Finding the biaxial strain in the (0001) plane that gives Ta2C (CdI2 type) a chosen density

This search looks for the biaxial strain in the (0001) plane that gives Ta2C (CdI2 type) a density of 15.450 g/cm³, to within 0.040 g/cm³. Each run is a PET-MAD-S 1.6 calculation in UPET. Calculations are available only at -3.6, -2.4, -1.2 and 0 %.

A first calculation at 0 % yields 14.970 g/cm³. The last result was too low. In general, stretching a crystal usually lowers its density. This led to −1.2 % as the next setting, with a result of 15.211 g/cm³.

The last two runs define a straight line. It meets the target at about −2.4 %. The next run is at −2.4 %, the nearest setting. The result is 15.459 g/cm³. This is within the tolerance, and the search ended.

The following table summarizes the runs. Their order is the order in which they were made.

| strain (%) | density (g/cm³) |
|---|---|
| 0 | 14.970 |
| −1.2 | 15.211 |
| −2.4 | 15.459 |